Which of 8 crystals that contain tellurium has a band gap of 0.296 eV, within 0.030 eV? We calculate the band gap for one candidate at a time, with HSE06+D3(BJ) in VASP. All structures are first relaxed with rVV10. Only then do we compute the values. The table gives the known mean atomic mass of each candidate.

```
candidate,mean atomic mass (u)
Te4H6C13 (P-1),29.2
Ga4Te3Se (Pm),92.6
GaTe (Cm),98.7
Ga4TeSe3 (Pm),80.4
As3PTe6 (Cm),102.1
Ga2TeSe (Pm),86.5
AsPTe3 (C2/m),97.7
As2Te3 (R-3m),106.5
```

For crystals that contain tellurium, earlier results link the two properties: when the mean atomic mass is higher, the band gap is mostly smaller. We choose candidates with this in mind.

Candidate one is Ga2TeSe. The calculation gives 0.948 eV. This is too high. So we pick a crystal with a higher mean atomic mass: As3PTe6, with 102.1 u. It gives 0.298 eV. This is the crystal we are looking for, so the search ends.